Task: among 12 films that contain cadmium, find one with a net spin moment per atom of 0.4 μB, within 0.1 μB. Each candidate is calculated separately with PBEsol in GPAW 26.7.0.

The table below lists the mean nearest-neighbour distance of every candidate, taken from earlier calculations.

| candidate | crystal structure | film | mean nearest-neighbour distance (Å) |
|---|---|---|---|
| Mn2CdSi(110) | P4/mmm | 7.7 Å | 2.49 |
| CrCdTeS(11-20) | P3m1 | 5.7 Å | 2.43 |
| CdCu2O3(001) | – | 7 Å, Cu at the surface | 2.12 |
| CrCdTe2(010) | R3m | 8.9 Å | 2.68 |
| MnZnCdTe3(010) | Imm2 | 4.4 Å | 2.62 |
| Mn3Cd2Te5(110) | – | 10 Å, Cd at the surface | 2.76 |
| CdCoF4(010) | Cmmm | 6.9 Å | 2.07 |
| Mn2CdO3(001) | – | 7 Å, Mn at the surface | 2.20 |
| MnCdTe2(11-20) | P-3m1 | 8.3 Å | 2.82 |
| MnCdCoSi(110) | P4mm | 5.8 Å | 2.42 |
| MnCd2S3(010) | Imm2 | 6.0 Å | 2.41 |
| MnCdTeSe(11-20) | R3m | 4.4 Å | 2.53 |

For films that contain cadmium, the mean nearest-neighbour distance and the net spin moment per atom mostly rise together in earlier results, with a larger mean nearest-neighbour distance going with a larger net spin moment per atom. The choice below follows this.

The search begins with CrCdTe2(010), whose net spin moment per atom is 1.0 μB. With the value above the target, MnCd2S3(010) is chosen for its smaller mean nearest-neighbour distance of 2.41 Å. It yields 0.8 μB. Since the result is too high, we pick a crystal with a smaller mean nearest-neighbour distance, namely Mn2CdO3(001) (2.20 Å), and get 1.7 μB. The result for Mn2CdO3(001) moved away from the target, against the rule of thumb, so mean nearest-neighbour distance is not all that counts. The search goes on. With the value above the target, CdCoF4(010) is chosen for its smaller mean nearest-neighbour distance of 2.07 Å. It yields 0.5 μB. The search among the candidates therefore ends with this crystal, whose result lies within the tolerance.